## Searching among crystals of space group Pm-3m for a given shear modulus

Calculations with PET-MAD-S 1.6 in UPET 0.3.1 are used to find which of 11 crystals of space group Pm-3m has a shear modulus of 157 GPa, within 6 GPa. They are made for one candidate at a time.

The following table gives, for each candidate, the mean nearest-neighbour distance obtained in earlier calculations.

| candidate | mean nearest-neighbour distance (Å) |
|---|---|
| In4Se3S | 2.91 |
| La3AlP | 3.00 |
| La3InC | 2.82 |
| Ti4C3N | 2.16 |
| Hf4BC3 | 2.34 |
| Y3TlP4 | 2.85 |
| Ca4Te3Se | 3.14 |
| S | 2.57 |
| La4MgIn3Ag8 | 3.11 |
| Mg3CdO4 | 2.19 |
| Sc3PbC | 2.46 |

Earlier results for crystals of space group Pm-3m show that those with a larger mean nearest-neighbour distance mostly have a lower shear modulus. This guides the choice of the next candidate.

Starting with Y3TlP4, we find a shear modulus of 41 GPa. Since the value is too low, the next candidate is Ti4C3N, with a smaller mean nearest-neighbour distance of 2.16 Å. Its result is 182 GPa. By a linear estimate the target should lie at a mean nearest-neighbour distance of about 2.28 Å. No remaining candidate is closer than Hf4BC3, at 2.34 Å, and its result is 158 GPa. Its result lies within the tolerance of the target, so this is the crystal sought, found after three runs.